Which of 11 crystals of space group P4/mmm gives a mean nearest-neighbour distance of 2.738 Å? We accept results within 0.020 Å. Calculations use PBEsol in the unnamed plane-wave code, one candidate at a time.

For all candidates, the mean atomic mass is known in advance:

\begin{tabular}{lr}
\hline
candidate & mean atomic mass (u) \\
\hline
FeNi2Ge & 61.5 \\
Al4Ni3Ru & 48.1 \\
MgHf2IN3 & 78.6 \\
Fe4CoPd5 & 81.4 \\
NiPt & 126.9 \\
Ce3ZrO8 & 53.3 \\
Li5ZrAs2N & 32.2 \\
NaTlPb2I6 & 140.3 \\
HfTiPd6 & 108.1 \\
Mn4Co3Pt & 74.0 \\
Ti2CuRu & 65.1 \\
\hline
\end{tabular}

For crystals of space group P4/mmm, earlier results link mean atomic mass and mean nearest-neighbour distance. A higher mean atomic mass usually means a larger mean nearest-neighbour distance. The choice follows that link.

We start with Li5ZrAs2N. The result is 2.240 Å. Since the value is too low, we look for a higher mean atomic mass. Fe4CoPd5 has 81.4 u. It gives 2.638 Å. Below target. The next choice is HfTiPd6, with a higher mean atomic mass of 108.1 u. Its result is 2.743 Å. This crystal meets the target of 2.738 Å within the tolerance. We stop here, after three runs.